The goal is a crystal with a linear thermal expansion coefficient at 300 K of 24 ×10⁻⁶/K, within 1 ×10⁻⁶/K. The candidates are 11 crystals that contain strontium. We compute them one after another with PBEsol in Quantum ESPRESSO. The table gives the bulk modulus of the candidates, taken from earlier calculations.

```
candidate    structure  bulk modulus (GPa)
BaSr3            Fm-3m                  12
SrAg            P4/mmm                  33
Sr3Ca       Cu3Au type                  13
SrHgO2            R-3m                  62
Sr3CaO4          Pm-3m                  98
Sr3SnO           Pm-3m                  49
Sr6SnPbO2        Fm-3m                  48
BaSrNbAlO6       F-43m                 177
SrZnAsF         P4/nmm                  60
Ba3SrCl8         Pm-3m                  36
SrZn2As2         P-3m1                  62
```

Earlier results for crystals that contain strontium show that a higher bulk modulus mostly goes with a smaller linear thermal expansion coefficient at 300 K. This trend guides the choice of candidates.

Our first candidate, Sr3Ca, yields 21 ×10⁻⁶/K. Since the value is below the target, we try BaSr3, with a lower bulk modulus of 12 GPa. This gives 24 ×10⁻⁶/K. The target, 24 ×10⁻⁶/K, is thus met by this crystal. In total the search took two runs.